## Which of the crystals of space group P3m1 has the wanted minimum optical phonon frequency

We search 11 crystals of space group P3m1 for one with a minimum optical phonon frequency of 51 cm⁻¹, within 3 cm⁻¹. Each candidate is calculated separately with PBE in VASP.

For each candidate, the mean nearest-neighbour distance is known from earlier calculations:

| candidate | mean nearest-neighbour distance (Å) |
|---|---|
| Ga2BAs3 | 2.286 |
| K2Sn2SbAs | 3.060 |
| HgSiAsN | 2.039 |
| MgCdS2 | 2.494 |
| YAgSe2 | 2.712 |
| Si3Sn | 2.436 |
| CdSiN2 | 1.846 |
| InCuAuSn | 2.710 |
| CdSiCS | 2.103 |
| CdHgS2 | 2.580 |
| AlBPN | 1.777 |

Earlier results show a trend for crystals of space group P3m1. A larger mean nearest-neighbour distance usually comes with a lower minimum optical phonon frequency. We choose candidates with this in mind. The search begins with AlBPN. The result is 184 cm⁻¹. Since the result is too high, the next candidate has a larger mean nearest-neighbour distance: K2Sn2SbAs, at 3.060 Å, giving 31 cm⁻¹. Since the result is too low, the next candidate has a smaller mean nearest-neighbour distance: YAgSe2, at 2.712 Å, giving 51 cm⁻¹. This is the crystal we wanted. We stop here.